Candidates among crystals that contain aluminium for a required minimum direct gap

Calculations with LDA in SIESTA 5.4.2 were performed for one candidate at a time, in order to identify among 11 crystals that contain aluminium one whose minimum direct gap is 1.1 eV, within 0.1 eV.

Values of the formation energy, obtained in earlier calculations, are available for all candidates and are listed below.

| candidate | structure | formation energy (eV/atom) |
|---|---|---|
| AlGaInP3 | Imm2 | −0.39 |
| NaAlS2 | I-42d | −1.37 |
| ScAl3O6 | R3 | −3.68 |
| Al4TeSe2S | R3m | −0.65 |
| AlIn4P5 | R3m | −0.27 |
| YScAl2N4 | C2/m | −1.97 |
| Al3SbAs2 | Cm | −0.36 |
| GaAlN2 | Cm | −1.46 |
| AlBN2 | P-6m2 | −0.86 |
| Al3Ga3As5N | Pmm2 | −0.36 |
| AlGaIn3N5 | R3m | −0.67 |

For crystals that contain aluminium, earlier results indicate that the minimum direct gap is mostly smaller where the formation energy is higher. This was taken into account when the candidates were chosen.

For AlGaInP3, the first candidate, the calculation gave 1.5 eV.

Too high a result led to the choice of a crystal with a higher formation energy, namely AlIn4P5 (−0.27 eV/atom), which yielded 1.0 eV.

With this, the sought crystal was found after two runs in total.